For 14 crystals that contain calcium, the question is which one has a bulk modulus of 58.7 GPa, give or take 6.0 GPa. The bulk modulus of each candidate is calculated in turn with MACE-MPA-0 in MACE. The table below lists the formation energy of each candidate, taken from earlier calculations.

\begin{tabular}{lr}
\hline
candidate & formation energy (eV/atom) \\
\hline
CaRu2PbO6 (P4/mmm) & -1.420 \\
CaCdAsI (Pmm2) & -0.785 \\
Ca3BAsO3 (P6\_3/mmc) & -2.461 \\
Ca2SnPBr3 (P4/mmm) & -1.413 \\
CaLa2CdAg4 (P4/mmm) & -0.295 \\
CaHf2Pb2 (P4/nmm) & 0.189 \\
Ca3ZnO4 (Pm-3m) & -2.630 \\
Ba2CaAs2 (Cmc2\_1) & -1.129 \\
CaPb3 (Cu3Au type) & -0.322 \\
Ca2AlSbO6 (Fm-3m) & -2.624 \\
Ca2AlRuO6 (Fm-3m) & -2.419 \\
Ba2CaTa3O9 (P4/mmm) & -2.969 \\
CaHgGeSe3 (P-6) & -0.594 \\
Ca2TiReO6 (Fm-3m) & -2.663 \\
\hline
\end{tabular}

Guided by earlier results for crystals that contain calcium, the search assumes that a higher formation energy mostly means a lower bulk modulus.

For CaRu2PbO6, the first candidate, the result is 170.4 GPa.

Too high. The search turns to CaHf2Pb2, whose formation energy of 0.189 eV/atom is higher, and finds 60.0 GPa.

Here the search is complete. This is the crystal that matches 58.7 GPa.